Which of 12 films with (110) faces has an electron affinity of 4.0 eV, within 0.1 eV? The electron affinity is calculated with HSE06+D3(BJ) in VASP, one candidate at a time. The geometries come from an earlier relaxation with PBEsol.

From previous calculations, the band gap of every candidate is known. The table lists them.

| candidate | crystal structure | film | band gap (eV) |
|---|---|---|---|
| InSb(110) | zinc blende | 6.9 Å | 0.66 |
| LiCl(110) | rock salt | 3.6 Å | 6.46 |
| CuI(110) | zinc blende | 8.4 Å | 3.09 |
| CdGeAs2(110) | I-42d | 8.4 Å | 1.15 |
| SnC(110) | zinc blende | 3.6 Å, H-capped | 3.96 |
| SrTe(110) | rock salt | 4.7 Å | 2.98 |
| AlSb(110) | zinc blende | 8.7 Å | 1.32 |
| BAs(110) | – | 14 Å, As at the surface | 1.03 |
| SiC(110) | zinc blende | 6.2 Å, H-capped | 3.44 |
| LiAsSe2(110) | C2/m | 5.4 Å | 0.66 |
| Zn5S3O2(110) | – | 10 Å, O at the surface | 2.50 |
| InAs(110) | zinc blende | 8.6 Å | 1.53 |

Among films with (110) faces, a larger band gap has mostly gone with a smaller electron affinity in earlier results. That is used here to pick candidates.

For the first candidate, InAs(110), the calculated electron affinity is 3.8 eV. That is too low, so a crystal with a smaller band gap is next: AlSb(110), whose band gap is 1.32 eV. It gives 4.0 eV. That matches 4.0 eV closely enough, so this crystal is the one.